**How the strain along [010] under uniaxial stress can be chosen to give NaCrTeS4 (P2/m) a required volume per atom**

Here the aim is to adjust the strain along [010] under uniaxial stress until the volume per atom of NaCrTeS4 (P2/m) comes within 0.030 Å³ of 23.678 Å³. Each run is a calculation with PBE in VASP. Only the settings -4.5, -3, -1.5 and 0 % are available for the calculations.

Our starting point is 0 %, which gives 23.891 Å³. The value so far is too high. We know that stretching a crystal usually gives it more volume, so the next setting to try is −3 %. It gives 23.495 Å³. Assuming a straight line through the two most recent points, we expect the target at about −1.6 %. The run at −1.5 %, the nearest available setting, gives 23.694 Å³. This lies within the tolerance, and we stop the search at this point.